Among 9 crystals of space group Amm2 that contain boron, we seek one whose Debye temperature is 613 K within 20 K, calculating candidates one by one with MACE-MPA-0 in MACE.

The candidates, together with their mean atomic mass, already known, are set out below.

| candidate | mean atomic mass (u) |
|---|---|
| Fe2CoMo3B3 | 54.5 |
| TiNi5Si2B | 45.4 |
| Al2In4B2Sb3As5 | 79.7 |
| FeNiB | 41.8 |
| ScNb2VB4 | 40.6 |
| Ta3B2C | 96.1 |
| FeCo2Mo3B3 | 54.9 |
| ScGaB2N4 | 24.0 |
| NaBSe2 | 47.9 |

Which candidate to try is decided with reference to crystals of space group Amm2 that contain boron, for which earlier work shows that a higher mean atomic mass is mostly accompanied by a lower Debye temperature.

The calculation for FeCo2Mo3B3, the first candidate, yields 576 K.

As the result falls short of the target, the next candidate should have a lower mean atomic mass. NaBSe2, with 47.9 u, yields 210 K.

That NaBSe2 moves the result away from the target indicates that the mean atomic mass is only a partial guide. The search is continued. Being too low, the result points towards a lower mean atomic mass. The choice falls on ScGaB2N4 (24.0 u), which gives 600 K.

As the value lies within the tolerance of the target, this crystal is the one sought, found after three runs.